### A target volume per atom among crystals of space group Cmmm

Which of the 9 crystals of space group Cmmm has a volume per atom of 23.64 Å³, within 0.50 Å³? We calculate the volume per atom of one candidate after another with PBE in VASP. What we know beforehand is the mean atomic mass of every candidate, listed here:

```
candidate,mean atomic mass (u)
SrPd2B3,55.5
NbAl2B3,29.9
ZnCdSe4S2,69.7
GaIn2As3,87.4
HgSi4,62.6
CsI,129.9
Co2Si,48.7
ZrIn2S2,77.0
Si3B4,18.2
```

Earlier results for crystals of space group Cmmm show that those with a higher mean atomic mass mostly have a larger volume per atom, and we use this to guide the choice of the next candidate.

CsI is calculated first, and its volume per atom is 50.76 Å³.

The value is too high. A lower mean atomic mass should help, so we take SrPd2B3, whose mean atomic mass is 55.5 u, and obtain 12.63 Å³.

A straight line through the last two results puts the target at a mean atomic mass of about 77.0 u. Of the candidates left, ZrIn2S2 comes nearest with 77.0 u, and it gives 22.42 Å³.

A linear estimate based on the last two results gives a mean atomic mass of about 79.7 u, and GaIn2As3, with 87.4 u, is closest among the remaining candidates. Its result is 23.69 Å³.

For GaIn2As3 we obtain 23.69 Å³, close enough to 23.64 Å³, so the search is complete after four runs.